## Share of W replaced by Nb needed for a target mean nearest-neighbour distance in W4Te3S5 (Cm)

The share of W replaced by Nb giving W4Te3S5 (Cm) a mean nearest-neighbour distance of 2.4926 Å (within 0.0030 Å) is sought. Each run uses PBE+D3(BJ) in the unnamed code. Runs are available only at 0, 25, 50, 75 and 100 %.

Start at 100 %. Result: 2.5387 Å. Result of the first run is above the target. That run already sat at the limit of the range, so the search can only move one way. 50 % gives 2.5038 Å. A line through the last two results gives about 34 %. Nearest setting is 25 %, result 2.4918 Å. This is within the tolerance around the target of 2.4926 Å, so the search ends here after three runs.